At which pressure does the lattice parameter a of InNiPd2 (F-43m) reach 6.2240 Å, within 0.0040 Å? Calculations with PBE in CP2K 2026.2 answer this. Runs could be performed at 0, 2, 4 and 6 GPa and at no other settings.

The first run, at 0 GPa, gives 6.3016 Å.

The value so far was too high. Since pressure usually shortens the lattice parameters, the next run moved to 4 GPa, which gave 6.2473 Å.

On a straight line through the two latest results, the target falls at about 5.7 GPa, and the run at 6 GPa, the nearest available setting, gives 6.2229 Å.

That result is within the tolerance, and no further runs were needed.